Searching crystals of two elements for a given shear modulus

Candidates: 8 crystals of two elements. Target shear modulus: 74.60 GPa, within 2.00 GPa. Method: PW91 in SIESTA, one candidate at a time.

The volume per atom of every candidate is known from earlier calculations. It is listed below.

```
candidate    structure  volume per atom (Å³)
TiAu         CsCl type                  17.5
MgO        zinc blende                  12.4
SrGa2           P6/mmm                  26.4
CdSe         rock salt                  23.6
Li3As            Fm-3m                  14.6
NbC          rock salt                  11.3
NbH2          fluorite                   7.9
CsF          rock salt                  27.8
```

Earlier results cover crystals of two elements. In these, the shear modulus is mostly lower where the volume per atom is larger. The search uses this as a guide. The search starts with CsF. The result is 11.45 GPa. The value lies below the target. A candidate with a smaller volume per atom is needed. TiAu, at 17.5 Å³, gives 23.25 GPa. This undershoots. The search turns to MgO, whose volume per atom is smaller at 12.4 Å³. The result is 42.49 GPa. That is too low. The next candidate has a smaller volume per atom: NbH2, at 7.9 Å³. It gives 75.86 GPa. This is the crystal sought. The search ends.